# Finding a target band gap among crystals of space group Cm

HSE06@PBE calculations in GPAW are used to find, among 10 crystals of space group Cm, one with a band gap of 1.403 eV. A result within 0.080 eV counts as a match. Candidates are calculated one by one. Structures were relaxed beforehand with PBE. The mean atomic mass is available for all candidates before the search. The list follows.

```
candidate    mean atomic mass (u)
MgZn5O6                      37.3
Ga3AlN4                      36.5
AlInB4N6                     22.4
Al2GaAsP2                    43.4
Y2In3BN6                     51.4
K4AgAuBiSb                   99.0
HfW2SnO10                    58.9
Cd5Pb3Te8                   137.8
Al3As2P                      43.6
Cd12TeSe9S2                  93.8
```

Among crystals of space group Cm, those with a higher mean atomic mass mostly have a smaller band gap. The search uses this as a guide.

The search starts with AlInB4N6. The result is 4.140 eV. Too high. Cd5Pb3Te8 is chosen next for its higher mean atomic mass of 137.8 u. The result is 1.451 eV. That is close enough to 1.403 eV. This crystal is the one looked for.